## Selecting from crystals that contain tin by formation energy

To find a formation energy of -0.205 eV/atom, within 0.040 eV/atom, among 10 crystals that contain tin, we calculate the formation energy of single candidates in turn, with PET-OMat-S in UPET.

Earlier calculations have already provided the mean nearest-neighbour distance for all candidates. They are collected in the following table.

```json
[
  {"candidate": "Ni6Cu2PdSn3", "structure": "P-3m1", "mean nearest-neighbour distance (Å)": 2.550},
  {"candidate": "Si3Ge2Sn2PbC4", "structure": "P1", "mean nearest-neighbour distance (Å)": 2.071},
  {"candidate": "SnPb2Te2S", "structure": "Cm", "mean nearest-neighbour distance (Å)": 2.984},
  {"candidate": "BaCoSnTe4", "structure": "I-4", "mean nearest-neighbour distance (Å)": 2.791},
  {"candidate": "Ni3CuAu2Sn6", "structure": "P-3m1", "mean nearest-neighbour distance (Å)": 2.614},
  {"candidate": "Si7Sn", "structure": "Amm2", "mean nearest-neighbour distance (Å)": 2.392},
  {"candidate": "GeSn2C", "structure": "Pm", "mean nearest-neighbour distance (Å)": 2.243},
  {"candidate": "MgZn3Sn2Se3S3", "structure": "P31m", "mean nearest-neighbour distance (Å)": 2.506},
  {"candidate": "SnSb", "structure": "rock salt", "mean nearest-neighbour distance (Å)": 3.090},
  {"candidate": "TiSiSnC", "structure": "Pmm2", "mean nearest-neighbour distance (Å)": 2.147}
]
```

Among crystals that contain tin, a larger mean nearest-neighbour distance has mostly gone together with a lower formation energy in earlier results, and this guides our choice.

First we calculate Si3Ge2Sn2PbC4 and find 0.619 eV/atom. Since we are above the target, we choose a crystal with a larger mean nearest-neighbour distance. BaCoSnTe4, at 2.791 Å, gives -0.431 eV/atom. By a straight-line estimate, we want a mean nearest-neighbour distance of about 2.636 Å. The remaining candidate closest to this is Ni3CuAu2Sn6, at 2.614 Å, and it gives -0.202 eV/atom. This is the crystal we were looking for, and the search ends here after three runs.